## Which of the crystals that contain nitrogen has the required band gap

Exercise: which of 10 crystals that contain nitrogen has a band gap of 0.98 eV, within 0.09 eV? The band gap is calculated one candidate at a time with PBEsol in the unnamed code.

The candidates and their known mean atomic masses:

| candidate | mean atomic mass (u) |
|---|---|
| Ga3InN (Pm-3m) | 68 |
| Zr3N (P6_322) | 72 |
| HfN (zinc blende) | 96 |
| Al3InN4 (Pm) | 31 |
| Ga3AlN4 (Cm) | 37 |
| Mg2NbN3 (C2/c) | 31 |
| Zr3N4 (Pnma) | 47 |
| GaN (rock salt) | 42 |
| GaIn3N4 (Pm) | 59 |
| BN (zinc blende) | 12 |

Among crystals that contain nitrogen, a higher mean atomic mass mostly goes with a smaller band gap, according to earlier results. The search uses this rule.

Start with Al3InN4. The result is 2.08 eV.

The result exceeds the target. We therefore choose Zr3N4, whose mean atomic mass is higher (47 u), and obtain 1.01 eV.

The search therefore ends with this crystal.